Worked exercise: from a list of 10 crystals that contain carbon, identify one with a Fermi velocity of 6.88 ×10⁵ m/s, give or take 0.20 ×10⁵ m/s. The calculations use optB88-vdW in VASP and are done one by one. The table below gives the mean nearest-neighbour distance of each candidate, taken from earlier calculations.

```
candidate  structure  mean nearest-neighbour distance (Å)
NbVC2          P-6m2                                2.081
Hf2CN           R-3m                                2.291
W2C        CdI2 type                                2.137
Hf2CO           R-3m                                2.274
Si2SnC          Pmm2                                2.120
ZrVC2           R-3m                                2.186
NbSiC2          P3m1                                1.966
Nb2CN           P3m1                                2.048
TiMoC           P3m1                                2.122
Hf2PC           R-3m                                2.416
```

For crystals that contain carbon, earlier results indicate that the Fermi velocity is mostly higher where the mean nearest-neighbour distance is larger. We let this steer the search.

Take NbVC2 first. Its calculated Fermi velocity is 4.17 ×10⁵ m/s.

Too low, so a larger mean nearest-neighbour distance is wanted. We take Hf2CO (2.274 Å), which yields 6.94 ×10⁵ m/s.

This is the crystal we were looking for, so the search ends here.